# Crystals that contain calcium: search by formation energy

Which of 12 crystals that contain calcium has a formation energy of -2.8884 eV/atom, within 0.1000 eV/atom? We calculate the formation energy one candidate at a time with PBEsol in CP2K. The following table gives the mean nearest-neighbour distance of the candidates, taken from earlier calculations.

<table>
<tr><th>candidate</th><th>mean nearest-neighbour distance (Å)</th></tr>
<tr><td>Ca4S3O (Pm-3m)</td><td>2.7564</td></tr>
<tr><td>Sr2CaWO6 (I4/m)</td><td>2.0851</td></tr>
<tr><td>Ca2AuC (Cmcm)</td><td>2.6174</td></tr>
<tr><td>CaY4CdSe8 (F-43m)</td><td>2.7607</td></tr>
<tr><td>CaF2 (fluorite)</td><td>2.3538</td></tr>
<tr><td>Ca3Ta4SnO14 (R-3m)</td><td>2.0480</td></tr>
<tr><td>Ca6BiPCl6 (P4/mmm)</td><td>2.8417</td></tr>
<tr><td>Sr4CaO5 (I4/m)</td><td>2.4955</td></tr>
<tr><td>CaAgP (P-62m)</td><td>2.7353</td></tr>
<tr><td>CaPb3 (Cu3Au type)</td><td>3.5197</td></tr>
<tr><td>CaCo2As2 (I4/mmm)</td><td>2.4778</td></tr>
<tr><td>BaCaAlRuO6 (F-43m)</td><td>2.0926</td></tr>
</table>

We choose candidates using a trend from earlier results for crystals that contain calcium: where the mean nearest-neighbour distance is larger, the formation energy is mostly higher.

For CaCo2As2, the first candidate, we get -0.5291 eV/atom. Since the value is too high, we try Sr2CaWO6, which has a smaller mean nearest-neighbour distance (2.0851 Å). It gives -2.9306 eV/atom. We reach the target with Sr2CaWO6 at -2.9306 eV/atom, after two runs in all.